The volume per atom of TiSi2 (Fddd) as a function of strain along [001] under uniaxial stress

For TiSi2 (Fddd), which strain along [001] under uniaxial stress brings the volume per atom to 14.038 Å³, give or take 0.020 Å³? We find out by running PBEsol in GPAW 26.7.0. Keep in mind that the runs are limited to -2, -1, 0, +1 and +2 %.

We start at 0 % and get 13.848 Å³. The current value is too low. From physics, stretching a crystal usually gives it more volume, so the search moves on to +2 %. The result is 14.046 Å³.

This is within the tolerance, and no further runs are needed. If we interpolate between the runs, the value hits 14.038 Å³ exactly at roughly +1.92 %.